Which of 12 crystals with the cubic perovskite structure that contain oxygen reaches a shear modulus of 82.3 GPa, within 3.0 GPa? To answer this, the shear modulus is computed with PBE in VASP 6.6.1 for one candidate at a time.

Each candidate's formation energy has been calculated before, and the table below summarizes these results.

```json
[
  {"candidate": "TiBiO3", "formation energy (eV/atom)": -1.9798},
  {"candidate": "SrHfO3", "formation energy (eV/atom)": -3.3764},
  {"candidate": "TiInO3", "formation energy (eV/atom)": -2.0744},
  {"candidate": "SrTaO3", "formation energy (eV/atom)": -2.8688},
  {"candidate": "SrZrO3", "formation energy (eV/atom)": -3.2740},
  {"candidate": "YAlO3", "formation energy (eV/atom)": -3.2048},
  {"candidate": "BaTiO3", "formation energy (eV/atom)": -3.0702},
  {"candidate": "SrTiO3", "formation energy (eV/atom)": -3.1614},
  {"candidate": "TiGeO3", "formation energy (eV/atom)": -2.0036},
  {"candidate": "TaHgO3", "formation energy (eV/atom)": -1.8434},
  {"candidate": "MgTaO3", "formation energy (eV/atom)": -2.2449},
  {"candidate": "AlRuO3", "formation energy (eV/atom)": -1.0860}
]
```

In earlier results for crystals with the cubic perovskite structure that contain oxygen, crystals whose formation energy is higher mostly have a shear modulus that is lower, which serves as a guide for the selection.

The first candidate is BaTiO3, whose shear modulus comes out as 106.4 GPa.

Since the result lies above the target, a crystal with a higher formation energy is taken next: MgTaO3, at −2.2449 eV/atom, which gives 39.9 GPa.

A straight line through the last two results puts the target at a formation energy of about −2.7711 eV/atom. Of the remaining candidates, SrTaO3 comes closest with −2.8688 eV/atom, and it gives 80.9 GPa.

The result matches the target of 82.3 GPa within the tolerance, so the search stops with this crystal.